The pressure giving a lattice parameter a of 4.295 Å ± 0.010 Å for Ge3SnSe3S (Pm) is sought. Runs are made with rev-vdW-DF2 in VASP 6.6.1. The available settings are limited to 0, 1, 2 and 4 GPa.

The first run is made at 4 GPa. Result: 4.190 Å. Because pressure usually shortens the lattice parameters, and the value obtained so far is too low, the search was moved to 2 GPa. This run gave 4.289 Å. The result lies within the tolerance of the target, so the search was ended after two runs.